Setting the band gap of GaN (zinc blende) by adjusting the biaxial strain in the (110) plane

We want the biaxial strain in the (110) plane at which GaN (zinc blende) has a band gap of 1.56 eV, give or take 0.03 eV, and find it with PBEsol in VASP. The set of possible runs is fixed: 0, +1, +2 and +3 %.

We start at 0 %, which gives 1.73 eV. The first setting tried sits at the edge of the range, and the result was too high. Only settings on one side are left to try. +1 % comes next and yields 1.57 eV. That is within the tolerance, and the search is complete.